Calculations with LDA in the unnamed plane-wave code are used to answer one question: at which uniaxial strain along z does ScAl3 (Cu3Au type) reach a volume per atom of 16.69 Å³, within 0.02 Å³? Not every setting can be computed. The runs are limited to 0, +0.6, +1.2, +1.8, +2.4 and +3 %.

A first calculation at 0 % gives 16.40 Å³.

Here the result is too low. Since stretching a crystal usually gives it more volume, we can tell where to look rather than guess. The next run uses +1.2 %, and it yields 16.59 Å³.

Following the straight line through the last two runs leads to about +1.83 %. So the next run is at +1.8 %, which yields 16.69 Å³.

That is close enough to 16.69 Å³, and we can stop here.

The runs described so far are gathered below. Each row is one run, listed in the order in which it was made.

```
strain (%)  volume per atom (Å³)
0                          16.40
1.2                        16.59
1.8                        16.69
```